Target density of ZrNb5CN5 (P3m1) via control of strain along [11-20] under uniaxial stress

The question is at which strain along [11-20] under uniaxial stress the density of ZrNb5CN5 (P3m1) equals 7.810 g/cm³, to within 0.006 g/cm³. It is answered by PET-OMat-S calculations carried out in UPET 0.3.1. Runs are available only at the following settings: 0, +1, +2 and +3 %.

Run 1, at +1 %: 7.845 g/cm³.

As stretching a crystal usually lowers its density, a value that is too high indicates on which side to continue. The next run uses +3 % and yields 7.771 g/cm³.

A straight line through the last two runs reaches the target at about +1.9 %. The nearest available setting is +2 %, which gives 7.808 g/cm³.

This value lies within the tolerance around the target of 7.810 g/cm³, so the search stops here.